Which of 10 crystals of space group P-4m2 that contain antimony has a lattice parameter a of 4.3347 Å, within 0.0300 Å? The lattice parameter a is calculated for one candidate at a time, with r2SCAN in the unnamed code.

The mean atomic mass of each candidate is already known. It is listed below.

| candidate | mean atomic mass (u) |
|---|---|
| Al2GaTlSb4 | 101.89 |
| Al6BiSb5 | 81.64 |
| In6BiSb5 | 125.56 |
| BiSbO4 | 65.79 |
| In2Au2SnSb | 144.01 |
| ZnSnSb2 | 106.90 |
| Al2SbAs | 62.66 |
| Tl6BiSb5 | 170.34 |
| GaBSb2 | 81.01 |
| Zr2CuSb3 | 101.88 |

For crystals of space group P-4m2 that contain antimony, earlier results link a higher mean atomic mass with a larger lattice parameter a in most cases. The choice of the next candidate followed this rule. The first calculation, for In2Au2SnSb, gives 4.7154 Å. This is too high. A crystal with a lower mean atomic mass is next. This is ZnSnSb2, with a mean atomic mass of 106.90 u. It gives 4.4857 Å. A straight line through the two latest results points to a mean atomic mass near 82.50 u. Al6BiSb5 has a mean atomic mass of 81.64 u, the closest among those left. The result is 4.3919 Å. By a linear estimate, the target lies at a mean atomic mass of about 66.24 u. The nearest candidate left is BiSbO4 (65.79 u). It gives 3.6237 Å. From the last two results, a linear estimate gives a mean atomic mass of about 80.46 u. The next candidate is GaBSb2, with 81.01 u. It gives 3.9946 Å. Of the values computed in five runs, the one for Al6BiSb5 (4.3919 Å) came closest. By those results and the search rule, the wanted crystal should have a mean atomic mass between 81.01 u and 81.64 u. No untried candidate falls there, so the search ends without a result.